The target is a density of states near the Fermi level of 0.82 states/eV per atom for YAg2 (I4/mmm), within 0.02 states/eV per atom. The setting to vary is the thickness of a film with (100) faces. Each run uses PW91 in VASP. The crystal structures were relaxed beforehand with a different method, LDA. The choice of setting is limited to 3.6, 5.4, 7.3 and 9.1 Å.

We begin at 9.1 Å and get 0.59 states/eV per atom.

The first value was too low, and it came from an end setting. Only one direction is open. The next run uses 5.4 Å and gives 0.82 states/eV per atom.

This is within the tolerance of the target value. We stop here after two runs.